Our goal is a band gap of 3.4 eV, within 0.1 eV, among 9 crystals of space group P-3m1. We run optB88-vdW in SIESTA on one candidate at a time. The table below lists the mean nearest-neighbour distance of each candidate, taken from earlier calculations.

```json
[
  {"candidate": "LaYAl2O6", "mean nearest-neighbour distance (Å)": 1.9676},
  {"candidate": "Ga2Ge2Se5", "mean nearest-neighbour distance (Å)": 2.6946},
  {"candidate": "As4SeS", "mean nearest-neighbour distance (Å)": 2.6149},
  {"candidate": "ZrSnS4", "mean nearest-neighbour distance (Å)": 2.6042},
  {"candidate": "Ga2Ge2S5", "mean nearest-neighbour distance (Å)": 2.5618},
  {"candidate": "Mg2ZnO3", "mean nearest-neighbour distance (Å)": 2.1301},
  {"candidate": "Sc2Ge2Se5", "mean nearest-neighbour distance (Å)": 2.7485},
  {"candidate": "Ga2Ge2Te5", "mean nearest-neighbour distance (Å)": 2.8871},
  {"candidate": "Mg2H2O3", "mean nearest-neighbour distance (Å)": 1.4618}
]
```

The choice is guided by what earlier results show for crystals of space group P-3m1: where the mean nearest-neighbour distance is larger, the band gap is mostly smaller. The search begins with Mg2H2O3. Its band gap is 3.8 eV. To bring the result down, we choose LaYAl2O6, whose mean nearest-neighbour distance of 1.9676 Å is larger. Its result is 3.4 eV. LaYAl2O6, with 3.4 eV, meets the target of 3.4 eV. That took two runs.